I search 11 crystals of space group R3m for a formation energy of -1.99 eV/atom, within 0.08 eV/atom. Each candidate gets its own LDA calculation in SIESTA.

The table below lists the mean nearest-neighbour distance of each candidate from earlier calculations.

| candidate | mean nearest-neighbour distance (Å) |
|---|---|
| InCuO2 | 2.04 |
| MgZn2CdO4 | 1.97 |
| HfTa2NbC4 | 2.22 |
| Y2Ni2SiTe | 2.55 |
| MoSeS | 2.44 |
| Si3Ge2Sn5 | 2.53 |
| InBi3S6 | 2.73 |
| Hg2AsI | 2.66 |
| TaSbC2 | 2.08 |
| Zn3GaInO6 | 1.95 |
| MgZnO2 | 1.95 |

The choice follows a trend from earlier results for crystals of space group R3m: a larger mean nearest-neighbour distance mostly comes with a higher formation energy.

The first candidate is Y2Ni2SiTe, with a formation energy of -0.83 eV/atom.

Too high, so I move to a smaller mean nearest-neighbour distance. HfTa2NbC4 has 2.22 Å and comes out at -0.82 eV/atom.

The result for HfTa2NbC4 moves away from the target, against the rule of thumb, so the mean nearest-neighbour distance is not all that counts. Since the result lies above the target, I pick Zn3GaInO6, whose mean nearest-neighbour distance is smaller at 1.95 Å. It gives -2.01 eV/atom.

That is within the tolerance, so this is the crystal the search was for.